Among 10 crystals that contain oxygen I want to find one with a volume per atom of 13.24 Å³, within 0.30 Å³. The volume per atom is computed with WC in GPAW 26.7.0 for one candidate after another.

I already know the mean atomic mass of all candidates. Here it is:

```
candidate  structure  mean atomic mass (u)
SiO2          P3_221                  20.0
SiSn6O8        F-43m                  57.9
Sr3PbO         Pm-3m                  97.2
Ba2ZrSnO6     P4/mmm                  58.1
CaCO3           R-3c                  20.0
PbO2          rutile                  79.7
Al2CO          I-42d                  20.5
ZrTiO4         I-4m2                  33.8
GaCuO2      P6_3/mmc                  41.3
Sr2ZrTiO6       P4mm                  41.0
```

Among crystals that contain oxygen, a higher mean atomic mass has mostly gone with a larger volume per atom in earlier results, so I let that steer the search. For CaCO3, the first candidate, I find 12.19 Å³. That is too low, so I turn to a crystal with a higher mean atomic mass: Al2CO, at 20.5 u. It gives 11.28 Å³. This goes against the rule of thumb: Al2CO takes me further from the target. So the mean atomic mass is not the whole story, and I keep going. Since the value lies below the target, I choose a crystal with a higher mean atomic mass. This is ZrTiO4 (33.8 u), which gives 12.73 Å³. A linear estimate from the last two runs gives a mean atomic mass of about 38.5 u. The closest candidate still available is Sr2ZrTiO6, at 41.0 u, and it comes out at 13.03 Å³. This is near enough to 13.24 Å³, and I take this crystal as the one sought.